The question is which biaxial strain in the (11-20) plane brings the density of Ti3NbCo8 (R3m) to 7.99 g/cm³, with a tolerance of 0.03 g/cm³. It is answered with PBEsol calculations in VASP 6.6.1. Results can be obtained for -3, -1.5, 0, +1.5 and +3 %, and for no setting in between or beyond.

Starting at 0 %, the result is 8.30 g/cm³. The last result is too high. Given that stretching a crystal usually lowers its density, the search moves to +1.5 %. This setting yields 8.14 g/cm³. A straight line through the last two runs reaches the target at about +2.9 %. The nearest available setting is +3 %, which gives 7.99 g/cm³. The result lies close enough to the target of 7.99 g/cm³, so no further run is needed.